Our question is at what strain along [001] under uniaxial stress the transverse strain of TaNbO5 (Pmn2_1) reaches 0.50 %, allowing a tolerance of 0.10 %. To answer it, we run calculations with r2SCAN in VASP. Only -3, -1.5, +1.5 and +3 % are available as settings for the runs, and any answer must be chosen from among them.

To get started, we calculate at -3 % and obtain 1.06 %. With a value that is too high, we can use what physics tells us to pick the next setting. In this case a crystal that is stretched in one direction usually shrinks across it, which points toward +1.5 %, and that setting gives -0.50 %. Using a straight line through the last two points, we estimate that the target lies at about -1.4 %. The run at -1.5 %, the nearest available setting, yields 0.52 %. The result lies within the tolerance, which means the search is finished. Reaching 0.50 % took three runs.

All the runs from this walk-through are gathered in the next table, listed from first to last.

| strain (%) | transverse strain (%) |
|---|---|
| -3 | 1.06 |
| 1.5 | -0.50 |
| -1.5 | 0.52 |